The density should be 8.966 g/cm³, within 0.100 g/cm³. Candidates: 10 crystals that contain aluminium, calculated in turn with PBEsol in VASP 6.6.1.

Already available for all candidates is the mean atomic mass:

| candidate | structure | mean atomic mass (u) |
|---|---|---|
| LiAlF4 | Cmmm | 18.3 |
| Al2In2SeS3 | Pm | 57.3 |
| AlBSbN | Pmc2_1 | 43.4 |
| GaAl3As4 | P3m1 | 56.3 |
| Al3Co2 | P-3m1 | 39.8 |
| Y3AlN4 | P3m1 | 43.7 |
| Al2GaBSb3N | Amm2 | 64.2 |
| AlIn6Sb5As2 | R3m | 105.3 |
| AlCo3 | Pmmn | 50.9 |
| NbAl2Ru3 | Cmmm | 75.0 |

Among crystals that contain aluminium, a higher mean atomic mass has mostly gone with a higher density in earlier results. The search uses this to pick candidates.

LiAlF4 is calculated first and gives 3.077 g/cm³.

The result is too low. Moving to a higher mean atomic mass, NbAl2Ru3 at 75.0 u gives 8.916 g/cm³.

That is within the tolerance around the target of 8.966 g/cm³, so this crystal is the answer. The search took two runs.